Using PBEsol in VASP, runs at several settings of the biaxial strain in the (010) plane are made until the minimum direct gap of Sb2O3 (Pccn) lies within 0.007 eV of 2.028 eV. Calculations are available only at -0.5, 0, +0.5 and +1 %.

A first calculation at +0.5 % gives 1.984 eV. This is too low, and one run does not show in which direction to go, so a second run is made at 0 %. It gives 1.938 eV. From a linear estimate through the last two points, the target lies at about +0.98 %. The run at the nearest available setting, +1 %, gives 2.030 eV. The result lies within the tolerance, so the search stops here.